# Selecting a crystal with a prescribed ionisation energy from films that contain tellurium

Which of 11 films that contain tellurium has an ionisation energy of 5.68 eV, within 0.05 eV? The ionisation energy is calculated with LDA in GPAW 26.7.0 for one candidate at a time. The structures were taken from an earlier relaxation with PBEsol. For each candidate, the band gap is known from earlier calculations and is given below.

| candidate | crystal structure | film | band gap (eV) |
|---|---|---|---|
| AgBiTeO(100) | P4/nmm | 8.1 Å | 0.24 |
| PbTe(001) | – | 10 Å, Pb at the surface | 0.77 |
| In4Te3O3(010) | Cm | 4.2 Å | 1.49 |
| Ge2SnTe2Se(010) | Cm | 4.2 Å | 0.57 |
| MgZn2CdTe4(010) | Cm | 4.4 Å | 2.48 |
| Hg5Te3Se2(110) | – | 12 Å, Se at the surface | 0.22 |
| Pb2TeSe(11-20) | R-3m | 4.4 Å | 1.25 |
| HgCdTe2(11-20) | P3m1 | 4.6 Å | 1.85 |
| Sn2Pb3Te3Se2(010) | Imm2 | 9.4 Å | 0.42 |
| MgZnCdTe3(10-10) | P6_3mc | 3.9 Å | 2.08 |
| BaPbTe2(110) | – | 10 Å, Pb at the surface | 0.73 |

Earlier results for films that contain tellurium show that those with a larger band gap mostly have a higher ionisation energy. This guides the choice of candidates.

Starting with Hg5Te3Se2(110), the ionisation energy is found to be 5.28 eV. Because the result is too low, PbTe(001) is calculated next. Its band gap of 0.77 eV is larger, and it yields 4.63 eV. Against the rule of thumb, the result for PbTe(001) lies further from the target. The band gap alone does not determine the outcome, so the search proceeds. Because the result is too low, MgZnCdTe3(10-10) is calculated next. Its band gap of 2.08 eV is larger, and it yields 5.55 eV. A linear estimate from the last two results puts the target near a band gap of 2.27 eV. The nearest remaining candidate is MgZn2CdTe4(010) (2.48 eV), which yields 5.65 eV. This is the crystal that was looked for, and the search ends.